**Tuning the minimum direct gap of CdS (wurtzite) by strain along [0001] under uniaxial stress**

Using the unnamed code with PBEsol, runs at several values of the strain along [0001] under uniaxial stress are made until the minimum direct gap of CdS (wurtzite) is within 0.005 eV of 1.061 eV. Runs are available only at the following settings: -2, -1, 0, +1 and +2 %.

Starting at 0 %, the calculation gives 1.093 eV. That is too high. One run does not show which way to go, so a second run follows at +2 %. It gives 1.021 eV.

Drawing a straight line through the last two results puts the target near +0.9 %. The closest setting on offer is +1 %, and it gives 1.059 eV. This is close enough to 1.061 eV, so no further runs are needed.